## Finding the biaxial strain in the (100) plane that sets the mean nearest-neighbour distance of Zr2PtSnS8 (C2/m)

The task is to find the biaxial strain in the (100) plane at which Zr2PtSnS8 (C2/m) has a mean nearest-neighbour distance of 2.490 Å, within 0.001 Å. Each trial is a PBE calculation in the unnamed plane-wave code. The calculations can be carried out only at the following settings: -1.2, 0, +1.2 and +2.4 %.

We begin at 0 % and obtain 2.483 Å. It is known that stretching a crystal usually moves its atoms apart. With the present result too low, that points us towards +2.4 %, and the calculation there gives 2.497 Å. A linear estimate from the last two runs puts the target at roughly +1.2 %. The nearest setting we can use is +1.2 %, and there the result is 2.490 Å. This meets the target of 2.490 Å within the tolerance, and the search ends after three runs.